The question is at which strain along [001] under uniaxial stress the minimum direct gap of GeSnO4 (Cmmm) reaches 1.07 eV, within 0.01 eV. This is answered by calculations with LDA in VASP 6.6.1. Calculations can be carried out at 0, +1, +2 and +3 % only.

A first calculation was made at 0 %, giving 1.21 eV.

+1 % was taken next, giving 1.14 eV. This follows because the first run, made at an extreme setting, was too high, so only settings on one side were left.

The linear estimate based on the last two points is about +2.0 %. Since +2 % is the nearest setting that can be used, it was run next and yields 1.07 eV.

With this, the tolerance is satisfied and the search was stopped.